Which of 15 crystals that contain arsenic has a minimum optical phonon frequency of 94.3 cm⁻¹, within 6.0 cm⁻¹, was determined by calculating the minimum optical phonon frequency of the candidates one by one with PBEsol in VASP.

Earlier calculations provide the bulk modulus for every candidate. These values are given below.

| candidate | structure | bulk modulus (GPa) |
|---|---|---|
| GaIn2As2N | P3m1 | 73.15 |
| GaBAsP | R3m | 102.71 |
| BaSrCdAs2 | P3m1 | 41.89 |
| AlIn2AsP2 | Cm | 68.84 |
| Ga2SbAs | P3m1 | 58.11 |
| In3AsP2 | P3m1 | 62.80 |
| Cs3As2Cl9 | P-3m1 | 13.67 |
| Al2GaIn2As5 | Cm | 64.50 |
| Al3GaAs2P2 | Pm | 78.37 |
| Al3GaSbAs3 | R3m | 65.98 |
| In4AsP2N | R3m | 70.87 |
| InAs | Pa-3 | 55.06 |
| NbAs | NiAs type | 173.00 |
| B2AsP | P-4m2 | 154.95 |
| B4SbAsP2 | Pmm2 | 142.54 |

For crystals that contain arsenic, earlier results indicate that the minimum optical phonon frequency is mostly higher when the bulk modulus is higher. This relation was applied in selecting the candidates.

The first candidate was Al2GaIn2As5, for which a minimum optical phonon frequency of 48.5 cm⁻¹ was obtained. This result is too low, so a crystal with a higher bulk modulus was chosen next: GaBAsP, whose bulk modulus is 102.71 GPa. It gave 98.1 cm⁻¹. This crystal matches the target of 94.3 cm⁻¹ within the tolerance and was accordingly taken as the result of the search.